Which of 9 crystals that contain sulfur reaches a shear modulus of 13 GPa, within 1 GPa, is settled by calculation. With PBEsol in VASP, the candidates are treated one at a time.

For each candidate, the volume per atom is already known from previous calculations, and the table below gathers them.

| candidate | structure | volume per atom (Å³) |
|---|---|---|
| Zn2Cd2TeS3 | P3m1 | 23.97 |
| MgCu2SiSe2S2 | Fmm2 | 19.85 |
| Be3CdSeS3 | P3m1 | 17.21 |
| Mg2SeS | R3m | 24.27 |
| CdHg2Te2S | P3m1 | 31.30 |
| Pt4Se3S | Pm-3m | 17.16 |
| LiScS2 | R-3m | 17.29 |
| Be2SeS | I-42d | 15.49 |
| Hg4SeS3 | Pmm2 | 26.36 |

Among crystals that contain sulfur, a larger volume per atom has mostly gone together with a lower shear modulus in earlier results, and the search makes use of this.

For Be3CdSeS3, the first candidate, the calculation gives a shear modulus of 40 GPa. Too high. Following the rule of thumb, we choose Hg4SeS3, whose volume per atom of 26.36 Å³ is larger, and find 15 GPa. To bring the value down, we move to a larger volume per atom and take CdHg2Te2S, at 31.30 Å³. The calculation gives 14 GPa. This crystal is therefore the one we were looking for.